**Searching among crystals of space group P4/mmm for a prescribed volume per atom**

To identify which of 13 crystals of space group P4/mmm reaches a volume per atom of 21.2 Å³ within 1.0 Å³, the volume per atom is calculated candidate by candidate with PBE as implemented in the unnamed code.

Known values of the mean atomic mass for the candidates are collected in the following table.

| candidate | mean atomic mass (u) |
|---|---|
| ScBiTe3 | 127 |
| Zn2BF | 40 |
| LiGaO | 31 |
| Hf3H | 134 |
| TiMoSe4 | 77 |
| TaSBr | 98 |
| Ba | 137 |
| GaS3 | 41 |
| Cd3I | 116 |
| CaRu2O5 | 40 |
| TaNbO | 97 |
| LuAlN2 | 57 |
| LiAgC | 42 |

The choice of candidates was guided by earlier results for crystals of space group P4/mmm, according to which those with a higher mean atomic mass mostly show a larger volume per atom. For CaRu2O5, the first crystal calculated, the volume per atom comes out as 13.6 Å³. The value is too low, and LuAlN2, having a higher mean atomic mass of 57 u, is therefore examined. It gives 11.5 Å³. For LuAlN2, the result departs from the target rather than approaching it, which shows that the mean atomic mass does not fully determine the outcome. The search proceeds. To raise the result, a crystal with a higher mean atomic mass is selected: TaNbO (97 u). Its calculation yields 19.7 Å³. Linear estimation based on the previous two results points to a mean atomic mass of about 104 u. Accordingly, TaSBr, with 98 u, is calculated next, giving 21.2 Å³. This crystal meets the target within the tolerance and is thus the one being looked for.